Finding the biaxial strain in the (001) plane at which ZrHf3O8 (P1) reaches a given minimum direct gap

In this exercise we look for the biaxial strain in the (001) plane at which ZrHf3O8 (P1) has a minimum direct gap of 4.85 eV, within 0.01 eV. The calculations are done with r2SCAN in VASP. In this exercise the calculations can be carried out only at the settings -1.5, -0.75, 0, +0.75 and +1.5 %, so the answer must be chosen from among these values.

A first calculation at 0 % yields 4.89 eV. That lies too high, but with only one result we cannot yet tell which way to move. A second run at -1.5 % gives 4.91 eV.

We went the wrong way, so we now calculate at +0.75 %, on the opposite side, and get 4.85 eV. That is close enough to 4.85 eV to meet the tolerance, and the search is therefore finished.